Question: at which thickness of a film with (010) faces does the minimum direct gap of MgZn2O3 (Imm2) reach 1.52 eV, within 0.03 eV? Calculations with PBEsol in VASP 6.6.1 answer it. Only the settings 4.8, 9.7, 14.5 and 19.4 Å are available for runs.

Starting at 9.7 Å, the result is 1.78 eV. This is too high, and one run does not show which way to go. A second run at 4.8 Å gives 2.22 eV. The step went in the wrong direction. A run on the other side, at 14.5 Å, yields 1.60 eV. Since the last step fell short, the search goes on to 19.4 Å, which gives 1.52 eV. This lies within the tolerance of the target, so no further run is needed. Total: four runs.